Starting from 11 films that contain bismuth, candidates were calculated one by one with PBEsol in GPAW 26.7.0 to find one with an ionisation energy of 4.85 eV, within 0.10 eV. Earlier calculations had already given the band gap for every candidate, as shown in the following table.

| candidate | crystal structure | film | band gap (eV) |
|---|---|---|---|
| Sr2Ca2Bi2O(100) | Imm2 | 4.8 Å | 0.61 |
| In5Bi2Sb3(110) | – | 12 Å, Bi at the surface | 0.46 |
| InBiTe2(11-20) | R-3m | 4.5 Å | 0.33 |
| Bi2Se2O(100) | P4/nmm | 8.1 Å | 0.77 |
| TaBiTe4(100) | Pmn2_1 | 3.9 Å | 1.80 |
| Bi2O3(0001) | R-3c | 6.9 Å | 2.09 |
| AlGaBi2(11-20) | P3m1 | 4.5 Å | 1.15 |
| GaInBiAs(11-20) | R3m | 8.8 Å | 0.58 |
| CsBiClF5(11-20) | – | 8 Å, Cl at the surface | 2.45 |
| Sc2BiSeBrO3(101) | – | 7 Å, Se at the surface | 2.57 |
| Bi2SeO2(101) | I4/mmm | 7.4 Å | 1.69 |

In earlier results for films that contain bismuth, those with a larger band gap mostly also had a higher ionisation energy, and this trend guided the search.

The search started from TaBiTe4(100), which gave 5.52 eV.

To bring the value down, a smaller band gap was needed. AlGaBi2(11-20), with a band gap of 1.15 eV, came next and gave 4.79 eV.

The search ended here, since this crystal was the one being looked for.